Target: a band gap of 2.06 eV, within 0.08 eV, among 13 crystals of space group Cm. Candidates are computed one by one using r2SCAN in GPAW. Structures were relaxed beforehand with PBEsol.

Candidates and their mean atomic mass, known beforehand:

| candidate | mean atomic mass (u) |
|---|---|
| Ga3InN4 | 47.50 |
| Al6PN5 | 21.91 |
| ScNbGe2Te8 | 108.66 |
| Al5GaPN5 | 25.47 |
| Al3InSbAs3 | 67.79 |
| AlGaIn2Sb2As2 | 89.96 |
| Zn2Al5Cu3 | 45.63 |
| AlGa2InO6 | 37.72 |
| Al2Ga3As3P2 | 54.98 |
| Si5GeSnC5 | 32.65 |
| Ba3CdSiGe4 | 93.67 |
| SiGeP2 | 40.67 |
| ScZnAu6 | 161.52 |

Earlier results show that, for crystals of space group Cm, the band gap is mostly smaller when the mean atomic mass is higher. This guides which candidate comes next. The search begins with Ba3CdSiGe4, at 0.00 eV. Below the target, hence Al5GaPN5 next, whose mean atomic mass of 25.47 u is lower. Result: 2.12 eV. The target, 2.06 eV, is met within tolerance, so the search ends with this crystal after two runs.